We look for the pressure that brings the lattice parameter a of InTe (rock salt) to 6.125 Å within 0.010 Å, calculating with PBE in CP2K. Calculations are available only at the following settings: 0, 1.5, 3, 4.5 and 6 GPa.

A first calculation at 0 GPa returns 6.305 Å. So far the result is too high. It is known that pressure usually shortens the lattice parameters. The search therefore continues with 3 GPa, and the calculation returns 6.172 Å. A linear estimate from the last two points puts the target near 4.1 GPa, so the run is made at 4.5 GPa, the closest setting available, and gives 6.119 Å. With this the target of 6.125 Å is met within the tolerance, and the search is complete.